**Electron affinity across films that contain carbon: searching for a target value**

Out of 10 films that contain carbon, the goal is one with an electron affinity of 3.706 eV, within 0.090 eV. Candidates are calculated one after another with PBE+D3(BJ) in VASP. The crystal structures were relaxed beforehand with PBEsol, not with the method used for these values.

The band gap of every candidate is available from previous calculations, listed below.

```
candidate       crystal structure             film  band gap (eV)
LiC(010)                     Immm           16.9 Å            2.7
GeSn2C(11-20)                 R3m            7.8 Å            0.2
Al4C3(11-20)                 R-3m            8.3 Å            1.0
KC(100)                      Immm           11.7 Å            2.8
SiC(110)              zinc blende  9.2 Å, H-capped            2.0
SnGeSiC(11-20)               P3m1            7.4 Å            0.3
Si2GeC(100)                Pmn2_1            8.5 Å            0.3
Si3SnC4(11-20)               P3m1            8.0 Å            0.6
CO2(0001)                  P3_121            4.6 Å            5.5
SnC(11-20)               wurtzite  7.1 Å, H-capped            2.6
```

A rule of thumb from earlier work on films that contain carbon: where the band gap is larger, the electron affinity is mostly smaller. This guides the choice here. The first candidate is KC(100), and its electron affinity comes out at 0.977 eV. The result is below the target, so I moved to a crystal with a smaller band gap, namely GeSn2C(11-20) (0.2 eV). That gives 4.050 eV. Drawing a straight line through the last two points, the target sits near a band gap of 0.5 eV. The closest remaining crystal is Si3SnC4(11-20), at 0.6 eV, which gives 4.463 eV. So Si3SnC4(11-20) didn't follow the trend. Its result is further off, and the band gap is evidently not all that counts. We are above the target, so I chose SiC(110), which has a larger band gap (2.0 eV). The calculation gives 3.096 eV. The linear estimate through the last two runs is a band gap near 1.4 eV. The best match left is Al4C3(11-20), with 1.0 eV, giving 3.777 eV. So this crystal is the one, found after five runs.